**Matching a target band gap within a set of crystals of three elements**

Here we search for a band gap of 3.09 eV, within 0.20 eV, among 12 crystals of three elements. Candidates are calculated one at a time with r2SCAN+D4 in the unnamed plane-wave code. The following table gives the known mean atomic mass for each candidate.

\begin{tabular}{lrr}
\hline
candidate & structure & mean atomic mass (u) \\
\hline
CaMoO4 & I4\_1/a & 33 \\
PbZrO3 & Amm2 & 69 \\
RbZnF3 & cubic perovskite & 42 \\
K2CO3 & C2/c & 23 \\
TlCdF3 & cubic perovskite & 75 \\
BeSO4 & I-4 & 18 \\
LiBH4 & P6\_3mc & 4 \\
BaSiO3 & P2\_12\_12\_1 & 43 \\
BaZrO3 & cubic perovskite & 55 \\
NH4I & P4/nmm & 24 \\
RbCaF3 & cubic perovskite & 37 \\
CsPbI3 & cubic perovskite & 144 \\
\hline
\end{tabular}

For crystals of three elements, a higher mean atomic mass mostly goes with a smaller band gap, according to earlier results. This helps us decide which candidate to try.

Our first run is for CaMoO4, which gives 3.80 eV.

Too high. Next is BaSiO3, whose mean atomic mass is higher, at 43 u. Its result is 5.42 eV.

BaSiO3 does not follow the rule of thumb and moves us away from the target. The mean atomic mass is only a rough guide, so we carry on. We need a lower result, which points to a higher mean atomic mass. PbZrO3, with 69 u, gives 3.12 eV.

The result is within the tolerance, and this crystal is the one the search was after.